This search looks for the biaxial strain in the (001) plane at which the mean nearest-neighbour distance of KLaZr2O6 (Pmma) hits 2.190 Å to within 0.001 Å, using CHGNet 0.3.0 as implemented in the chgnet package. Calculations can be done at -1.5, -0.75, 0, +0.75 and +1.5 %, and at no other setting.

The first run, at 0 %, gives 2.197 Å. Our last value was too high, and since stretching a crystal usually moves its atoms apart, we know where to look next. The run at -1.5 % gives 2.188 Å.

One run at -1.5 % and one at 0 % enclose the target, so we try -0.75 % between them. The result is 2.194 Å. We stop here with no setting that works. The results for -1.5 % and -0.75 % lie on either side of 2.190 Å, and these two settings are next to each other, so there is nothing in between to try. Neither is within the tolerance. The closest is -1.5 %, giving 2.188 Å, and a straight line between the two results crosses the target at about -1.25 %.